At which strain along [110] under uniaxial stress does the volume per atom of SnO2 (rutile) come to 11.90 Å³, within 0.01 Å³? This question is addressed by HISS calculations performed with the unnamed code. The settings considered here are limited to -0.8, 0, +0.8 and +1.6 %.

A first run is performed at 0 % and gives 11.76 Å³. The present value is too low. Because stretching a crystal usually gives it more volume, the appropriate next setting is +1.6 %, and this yields 11.90 Å³. This value meets the target within the tolerance, and no further calculations are required.